I looked for a crystal among 14 crystals that contain silicon with an estimated Vickers hardness of 5.82 GPa, give or take 0.09 GPa. Each candidate was calculated in turn with GFN1-xTB in tblite. For each candidate, the bulk modulus from earlier calculations is as follows.

| candidate | structure | bulk modulus (GPa) |
|---|---|---|
| Si6GeSn5 | P31m | 71.85 |
| Si2Sn | I4_1/amd | 76.85 |
| Si4GeSn | Pmma | 77.93 |
| Si21Ge2Sn | Cmm2 | 77.20 |
| Si7Sn | P-4m2 | 81.31 |
| SiGe7 | P3m1 | 69.03 |
| SiGe | zinc blende | 76.32 |
| Si10GeSn5 | P2 | 65.51 |
| Si6Ge7Sn | R3 | 76.25 |
| Si3Sn | P-4m2 | 80.36 |
| Si5Sn | Imm2 | 84.28 |
| Si3GeC4 | P-43m | 194.09 |
| Si3Ge5Sn4 | Cm | 67.77 |
| Si7Ge2Sn7 | P3m1 | 53.66 |

Among crystals that contain silicon, a higher bulk modulus has mostly gone with a higher estimated Vickers hardness in earlier results, so I let that guide which candidate to try.

The first candidate is Si4GeSn, and its estimated Vickers hardness comes out as 4.93 GPa. Below the target, so I went to a higher bulk modulus. Si5Sn (84.28 GPa) gives 5.99 GPa. Above the target, so I went to a lower bulk modulus. Si7Sn (81.31 GPa) gives 5.83 GPa. That is close enough to 5.82 GPa, so the search ends with this crystal.